We seek the biaxial strain in its plane at which BiTeI (single layer) has a minimum direct gap of 2.36 eV, within 0.01 eV. The answer comes from HSE06@PBE calculations in GPAW. The crystal structures had been relaxed with PBE before these calculations. The available settings are -0.75, 0, +0.75 and +1.5 %. No others can be used.

The search begins at 0 %, with a result of 2.41 eV. The value is too high. A single run gives no direction, so we try +1.5 %. The result is 2.29 eV. A linear estimate from the last two runs points to about +0.63 %. We run the closest setting, +0.75 %, and get 2.36 eV. This meets the target of 2.36 eV within the tolerance. The search ends after three runs.